## Finding the biaxial strain in the (10-10) plane that gives BiFeO3 (R3c) a chosen volume per atom

For BiFeO3 (R3c), we search for the biaxial strain in the (10-10) plane that gives a volume per atom of 12.294 Å³ within 0.020 Å³. The calculations use PBE in VASP. The available settings are -3, -2, -1 and 0 %, and no others.

The search begins at 0 %, where the result is 12.426 Å³. So far the result is too high, and stretching a crystal usually gives it more volume. The search therefore continues with −2 % and obtains 12.124 Å³.

Drawing a straight line through the last two results, we expect the target at about −0.9 %. The nearest setting, −1 %, yields 12.280 Å³. The value falls within the tolerance, and the search concludes here.